Search among crystals that contain lutetium for a wanted bulk modulus

Calculations with PBE in CP2K were run one candidate at a time to find which of 16 crystals that contain lutetium had a bulk modulus of 151.07 GPa, within 4.00 GPa. The table below gives the mean nearest-neighbour distance for each candidate, taken from calculations made earlier.

| candidate | structure | mean nearest-neighbour distance (Å) |
|---|---|---|
| LuCo2SiGe | I4mm | 2.413 |
| LuGa2InO6 | P-3m1 | 2.022 |
| LuBi | rock salt | 3.123 |
| LaLuO3 | P6_3/mmc | 2.240 |
| LuB6 | Pm-3m | 1.815 |
| Lu2O3 | P-3m1 | 2.236 |
| Lu2Hf2O7 | Fd-3m | 2.109 |
| LuH2 | fluorite | 2.171 |
| LuGaIn2O6 | P-6m2 | 2.097 |
| LuScF6 | P2/m | 2.162 |
| Lu2O3 | R-3 | 2.193 |
| LuS | rock salt | 2.688 |
| Lu2InSbO6 | R3 | 2.204 |
| LuNiP | half-Heusler | 2.543 |
| LuNiBi | half-Heusler | 2.788 |
| LaLuF6 | P2/m | 2.296 |

For crystals that contain lutetium, earlier results had shown that the mean nearest-neighbour distance and the bulk modulus mostly moved in opposite directions, with a larger mean nearest-neighbour distance giving a lower bulk modulus. We relied on this when choosing.

We started with Lu2O3 (R-3), which gave 125.38 GPa.

With the result too low, we chose LuGa2InO6, whose mean nearest-neighbour distance of 2.022 Å was smaller. Its calculation gave 166.51 GPa.

The last two results, joined by a straight line, suggested a mean nearest-neighbour distance of about 2.086 Å. The next run was therefore for LuGaIn2O6, at 2.097 Å, and gave 148.49 GPa.

With this result close enough to 151.07 GPa, the search among the crystals was complete.